This search sought the strain along [001] under uniaxial stress giving Zr3HfTiN5 (Cm) a volume per atom of 11.26 Å³, within 0.01 Å³. All runs used PBEsol with Quantum ESPRESSO. Runs were possible only at -2.4, -1.2, 0, +1.2 and +2.4 %.

A first calculation at +2.4 % returned 11.37 Å³.

The last value came out too high. As stretching a crystal usually gives it more volume, the appropriate side was clear, and 0 % produced 11.26 Å³. As this lay within the tolerance, the search stopped here, having used two runs.